# Screening crystals that contain hafnium by Young's modulus

The task is to find which of 8 crystals that contain hafnium has a Young's modulus of 320.50 GPa, within 10.00 GPa. The Young's modulus is calculated for one candidate at a time, with rev-vdW-DF2 in CP2K 2026.2. For each candidate, the volume per atom is known from previous calculations. The table collects these values.

\begin{tabular}{lrr}
\hline
candidate & structure & volume per atom (Å³) \\
\hline
Hf3SeS5 & P31m & 22.1 \\
HfNbC2 & P4/mmm & 11.8 \\
HfTaGe2 & P4/mmm & 19.0 \\
HfSnSe4 & P-3m1 & 26.3 \\
HfNbS4 & P2/m & 20.4 \\
HfSnS4 & P3m1 & 22.9 \\
HfPtSe2S2 & P2/m & 22.0 \\
HfSnTe2S2 & Imma & 28.1 \\
\hline
\end{tabular}

Among crystals that contain hafnium, a larger volume per atom mostly goes with a lower Young's modulus. Earlier results show this. The choice of candidate follows from it.

1. The search starts with HfSnSe4. The result is 50.34 GPa.
2. That is too low. The next candidate has a smaller volume per atom. It is HfTaGe2, with a volume per atom of 19.0 Å³. It gives 157.53 GPa.
3. The result is below the target. So a crystal with a smaller volume per atom comes next: HfNbC2, at 11.8 Å³. It yields 493.80 GPa.

In total, three runs were made. None produced the wanted crystal. Judging by the results and the guiding rule, the volume per atom sought lies between 11.8 Å³ and 19.0 Å³. No remaining candidate has a volume per atom in that span. The closest value, 157.53 GPa, belongs to HfTaGe2.